### Finding the biaxial strain in the (10-10) plane at which Sc2AlN3 (P-3m1) reaches a given density

The target is a density of 4.23 g/cm³ for Sc2AlN3 (P-3m1), within 0.01 g/cm³, and the setting to find is the biaxial strain in the (10-10) plane. The runs used PBEsol in VASP 6.6.1. The setup allows runs at 0, +1, +2 and +3 % and at no other settings.

The first run, at 0 %, gives 4.30 g/cm³. The value so far is too high. Since stretching a crystal usually lowers its density, the next run was +1 %, which gave 4.23 g/cm³. This meets the target of 4.23 g/cm³ within the tolerance, and the search stops after two runs.